Objective: find the biaxial strain in the (001) plane at which the band gap of ZnTe (zinc blende) reaches 0.98 eV within 0.01 eV. Each run is an AM05 calculation in VASP. The crystal structures were relaxed beforehand with PBE. Runs are available only at the following settings: -0.75, 0, +0.75 and +1.5 %.

The initial calculation at 0 % yields 1.05 eV. This is above the target. One run does not show in which direction to move, so a second run is made at +1.5 %. It gives 0.91 eV.

From a linear estimate the target lies at about +0.75 %. At +0.75 %, the nearest available setting, the value is 0.98 eV. This value lies within the tolerance around the target of 0.98 eV, so the search stops here.